We look for an electron affinity of 3.503 eV, within 0.060 eV, among 10 films that contain zinc. The candidates are calculated one after the other with PBE, run in GPAW. These results rest on structures relaxed with r2SCAN, which is another method than the one used here. We start from values found in earlier calculations. The following table gives the band gap for each candidate.

| candidate | crystal structure | film | band gap (eV) |
|---|---|---|---|
| MgZn2Se3(010) | Imm2 | 18.3 Å | 1.93 |
| Zn2TeSe(11-20) | R3m | 8.3 Å | 1.75 |
| ZnSiP2(110) | I-42d | 9.5 Å | 1.00 |
| Zn2SnO4(010) | Pbam | 14.6 Å | 1.34 |
| ZnCdTeSe(11-20) | R3m | 8.6 Å | 1.50 |
| ZnCdSe2(11-20) | P3m1 | 10.3 Å | 1.61 |
| Zn2BeSeS2(010) | Imm2 | 11.1 Å | 2.67 |
| ZnS(001) | P4_2/mnm | 7.6 Å | 2.66 |
| ZnCdTe2(11-20) | P3m1 | 4.4 Å | 2.68 |
| ZnCd2Te3(100) | Imm2 | 8.9 Å | 1.60 |

We can make use of earlier results for films that contain zinc. In those, the band gap and the electron affinity mostly move in opposite directions, so a larger band gap points to a smaller electron affinity.

We start the search with Zn2SnO4(010) and obtain 4.820 eV.

That is too high, so next we pick a crystal with a larger band gap: Zn2BeSeS2(010), at 2.67 eV. It gives 3.160 eV.

We are below the target, so the next crystal should have a smaller band gap. ZnS(001) fits, with 2.66 eV, and gives 3.531 eV.

ZnS(001) gives 3.531 eV, and the target is met. In all, three runs were needed.